Screening crystals of space group R-3m for a given elastic constant C44

This entry searches 9 crystals of space group R-3m for one with an elastic constant C44 of 20.2 GPa, within 5.0 GPa. Candidates are calculated one by one with PET-OMat-S in UPET. Volume per atom for each candidate, from earlier calculations:

| candidate | volume per atom (Å³) |
|---|---|
| LaSm | 35.449 |
| Co3Ni3Cu2 | 11.133 |
| Ni2PtSi4 | 13.892 |
| Zr3Mo2N5 | 11.277 |
| ZrCdBi2 | 28.693 |
| Ti2SiN | 12.649 |
| CoCu3 | 11.545 |
| CoRu4 | 13.312 |
| RbBiSe2 | 33.040 |

For crystals of space group R-3m, earlier results indicate that the elastic constant C44 is mostly lower where the volume per atom is larger. The search uses this to decide which candidate to try.

The search starts with Zr3Mo2N5. The result is 178.8 GPa. That is too high. So the next candidate has a larger volume per atom: RbBiSe2, with 33.040 Å³. It gives 19.8 GPa. This crystal meets the target. Done.